Target: a minimum direct gap of 1.33 eV within 0.04 eV for AlP (zinc blende). Variable: thickness of a film with (110) faces. Calculations: PBEsol, VASP 6.6.1. Restriction: the setting is limited to 5.8, 9.7, 13.6 and 17.4 Å.

The first run is at 9.7 Å and gives 1.24 eV. Since the value is too low and one run cannot show the direction, the next run is at 5.8 Å. It gives 0.51 eV. The last step went the wrong way, so 13.6 Å, on the other side, is next. It gives 1.33 eV. This is within the tolerance, and the search ends.